Goal: find the share of P replaced by Sb at which the Young's modulus of InP (zinc blende) reaches 72.2 GPa, within 2.0 GPa. We run PBEsol calculations in VASP. The only settings we can calculate are 0, 25, 50, 75 and 100 %.

First run at 50 %: 63.8 GPa. The result lies below the target. To find out which way to go, we run at 25 % and get 71.4 GPa. This is within the tolerance, so the search stops here.